**Matching a target minimum direct gap within sheets that contain tellurium**

Which of 11 sheets that contain tellurium has a minimum direct gap of 1.183 eV, within 0.030 eV? I calculate the minimum direct gap one candidate at a time with HSE06+D3 in VASP 6.6.1. I start from the mean nearest-neighbour distances of the candidates, which earlier calculations provide:

| candidate | form | mean nearest-neighbour distance (Å) |
|---|---|---|
| Sn4TeS7 | 2 layers | 2.5896 |
| As2Te2S | 3 layers | 2.7332 |
| GeSbTe3 | 2 layers | 2.6477 |
| InSiTe3 | 3 layers | 2.5611 |
| SiTe2 | 2 layers | 2.5070 |
| SiSbTe3 | single layer | 2.5834 |
| YSiTe3 | 3 layers | 2.5865 |
| In2TeSe | single layer | 2.7392 |
| Sb2Te2Se | single layer | 2.9026 |
| InGeTe3 | single layer | 2.6257 |
| Bi2Te3 | 3 layers | 3.0830 |

I rely on a trend from earlier results for sheets that contain tellurium: those whose mean nearest-neighbour distance is larger mostly have a minimum direct gap that is smaller.

My first run is for SiTe2. The minimum direct gap is 2.119 eV. The result is above the target. Next is Sb2Te2Se, whose mean nearest-neighbour distance is larger at 2.9026 Å. It gives 1.176 eV. That puts it within the tolerance of the target, so this is the crystal sought, found after two runs.